## A crystal of specified band gap from crystals that contain tin

PBEsol calculations in CP2K, one candidate at a time, seek a band gap of 3.892 eV (within 0.100 eV) among 10 crystals that contain tin. All calculations use structures relaxed earlier with r2SCAN. The candidates, with their known mean atomic mass:

| candidate | structure | mean atomic mass (u) |
|---|---|---|
| Si4GeSnO12 | C2 | 27.54 |
| MgSn2TeO6 | Fm-3m | 48.53 |
| MnPtSn | P4_2/mmc | 122.91 |
| SnSiO4 | I-4 | 35.13 |
| CuAg5Sn6 | R-3 | 109.60 |
| In2AuSn2 | C222 | 132.81 |
| Ag3Sn | Pmmn | 110.58 |
| Ca2NbSnO6 | I4/m | 38.78 |
| Sr3HfSn2O9 | Cmmm | 54.85 |
| GeSnO4 | I4_1md | 42.56 |

In earlier results for crystals that contain tin, the band gap is mostly smaller where the mean atomic mass is higher. Candidates are chosen accordingly. First candidate: CuAg5Sn6, giving 0.000 eV. The result is too low, so Si4GeSnO12 follows, with a lower mean atomic mass of 27.54 u. It yields 3.931 eV. The value falls inside the tolerance, so the search stops with this crystal.